## Thickness of a hydrogen-capped film with (110) faces needed for a given ionisation energy in SiGe (zinc blende)

We look for the thickness of a hydrogen-capped film with (110) faces that brings the ionisation energy of SiGe (zinc blende) to 4.71 eV, within 0.03 eV, using r2SCAN calculations in VASP. Runs are possible only at the following settings: 3.9, 7.8, 11.7 and 15.7 Å.

The first run, at 11.7 Å, gives 4.59 eV. Since the value is too low and the direction is not yet known, the next run is at 7.8 Å. It gives 4.70 eV. That is within the tolerance. The search stops here, after two runs.